We ask at which biaxial strain in the (010) plane the volume per atom of VWSi2 (Pmm2) reaches 14.576 Å³, within 0.020 Å³. We answer this with PBE calculations in CP2K. Calculations are available only at 0, +1.2, +2.4 and +3.6 %.

The first run, at 0 %, gives 14.110 Å³. The current result is too low. It is known that stretching a crystal usually gives it more volume. This points to +2.4 %, which yields 14.394 Å³. We draw a straight line through the last two results. It reaches the target at about +3.9 %. At +3.6 %, the nearest option, we obtain 14.568 Å³. This agrees with the target within the tolerance, and the search ends.

The full sequence of runs is summarized below.

```
strain (%)  volume per atom (Å³)
0                         14.110
2.4                       14.394
3.6                       14.568
```